Crystals that contain lead screened by minimum direct gap

Our candidates are 11 crystals that contain lead. The goal is a minimum direct gap of 1.1 eV, within 0.1 eV. Each calculation uses HSE06 in VASP 6.6.1 and covers one crystal. The structures used here come from an earlier relaxation with PBE.

We do not need to calculate the mean atomic mass. It is known for all candidates:

```
candidate                  mean atomic mass (u)
SnPbO3 (R32)                                 75
Sn2Pb3S5 (C2/m)                             102
ScTaPb2O6 (Pmm2)                             74
MgPb4Te2Se3 (R3m)                           135
Ti2SnPbO6 (R-3)                              52
HfPbO3 (cubic perovskite)                    87
SnPb2Te2Se (P-3m1)                          145
Pb5Te4S (I4/mmm)                            158
BaSrHfPbO6 (Pmm2)                            71
CdPbTeS (R3m)                               120
PbZrO3 (Pnma)                                69
```

Among crystals that contain lead, a higher mean atomic mass mostly goes with a smaller minimum direct gap, according to earlier results. That helps us pick the next candidate. First candidate: ScTaPb2O6. Its minimum direct gap is 3.8 eV. We are above the target. So we look for a higher mean atomic mass. SnPb2Te2Se, at 145 u, gives 0.8 eV. A straight line through the last two results puts the target at a mean atomic mass of about 138 u. Of the crystals left, MgPb4Te2Se3 comes nearest, at 135 u. It gives 1.1 eV. The calculation for MgPb4Te2Se3 gives 1.1 eV, which meets the target. The search took three runs.